The question is which biaxial strain in the (001) plane gives Ga3AlAs4 (Pm) a band gap of 1.35 eV, within a tolerance of 0.02 eV. Each step is a calculation with HSE06@PBE, carried out in GPAW 26.7.0. Before these calculations, the crystal structures had been relaxed with a different method, PBEsol. Runs are available at -2, -1, 0, +1 and +2 % and at no other settings.

The search begins at 0 %, where the result is 1.44 eV. Since the value is too high and the direction is not yet known, a second run is made at +1 %. It yields 1.35 eV. That is within the tolerance, so the search ends there, after two runs.